## MgZnO2 (P3m1): density as a function of biaxial strain in the (0001) plane

A search was made for the biaxial strain in the (0001) plane that brought the density of MgZnO2 (P3m1) to 4.22 g/cm³, within 0.01 g/cm³, using calculations with LAK in VASP. Only the settings -2, -1, 0, +1 and +2 % were accessible to the calculations.

The search began at 0 %, where the result was 4.18 g/cm³. The current value was too low, and because stretching a crystal usually lowers its density, the search turned to the side this implied. At -2 % the result was 4.27 g/cm³. A straight line through the last two results reached the target at about -0.9 %. The nearest available setting was -1 %, which gave 4.22 g/cm³. This value satisfied the tolerance set for the target, and the search finished after three runs in total.